### Matching a wanted elastic constant C11 within a set of crystals of the CsCl type

Which of 15 crystals of the CsCl type has an elastic constant C11 of 317 GPa, within 20 GPa? We calculate the elastic constant C11 for one candidate at a time, with PBEsol in the unnamed plane-wave code. We already have the formation energy for all candidates from earlier calculations. They are listed below.

| candidate | formation energy (eV/atom) |
|---|---|
| AlIr | -0.9263 |
| SrCd | -0.3158 |
| MgSc | -0.0302 |
| TaNb | 0.0012 |
| CdAg | -0.0776 |
| RuSi | -0.7156 |
| ScAg | -0.3074 |
| MgTi | 0.2880 |
| GaRu | -0.3078 |
| TiOs | -0.7048 |
| LiAg | -0.1865 |
| InPd | -0.5301 |
| TiRu | -0.7548 |
| AlRu | -0.6339 |
| ZnCu | -0.0978 |

Among crystals of the CsCl type, a higher formation energy mostly goes with a lower elastic constant C11. Earlier results show this. It guides our choice.

1. First we calculate CdAg. Its elastic constant C11 is 102 GPa.
2. The value is below the target. Next comes InPd, whose formation energy is lower at -0.5301 eV/atom. The result is 157 GPa.
3. This is too low. So we pick a crystal with a lower formation energy: AlIr, with -0.9263 eV/atom. It gives 329 GPa.

This is the crystal we want. It took three runs to find it.